At what strain along [11-20] under uniaxial stress does the mean nearest-neighbour distance of AlGa2N3 (P3m1) reach 1.923 Å, to within 0.001 Å? We answer this with PET-OMat-S calculations in UPET. Since calculations could be done at -3, -2, -1 and 0 % only, the question must be answered among these values.

A first calculation at 0 % yields 1.935 Å.

With the value too high, the relevant fact is that stretching a crystal usually moves its atoms apart. Accordingly the next run uses −2 %, giving 1.927 Å.

The linear estimate from the last two runs is about −3.0 %. The nearest setting we can use is −3 %, giving 1.924 Å.

This is within the tolerance, so the search ends here.